**A crystal with a given ionisation energy among films that contain aluminium**

Task: find which of 10 films that contain aluminium has an ionisation energy of 7.79 eV within 0.04 eV, calculating the ionisation energy with HSE06@PBE in GPAW for one candidate at a time. Structures: relaxed with PBE before these calculations.

The table lists the band gap of every candidate, as known from earlier calculations.

```
candidate,crystal structure,film,band gap (eV)
AlInP2(11-20),R3m,4.0 Å,2.8
AlGa3As2P2(010),Cm,8.0 Å,1.9
Al5GaAs4P2(010),Cm,6.0 Å,1.0
AlB2SbP2(11-20),P3m1,7.2 Å,1.0
Al2GaSb2As(11-20),P3m1,4.3 Å,2.1
Al3B3SbN5(11-20),–,"9 Å, Sb at the surface",1.9
GaAlN2(11-20),P3m1,4.8 Å,2.7
InAlSb2(11-20),R3m,6.8 Å,0.6
Al5B5As2N8(11-20),–,"7 Å, As at the surface",2.4
Al2O3(0001),R-3c,10.9 Å,6.4
```

Among films that contain aluminium, a larger band gap has mostly gone with a higher ionisation energy in earlier results, and the choice follows this.

1. First: Al2GaSb2As(11-20), giving 5.51 eV.
2. Below the target, so a larger band gap is needed: Al2O3(0001), at 6.4 eV, gives 7.80 eV.

The result meets 7.79 eV within the tolerance, and this crystal is the one looked for.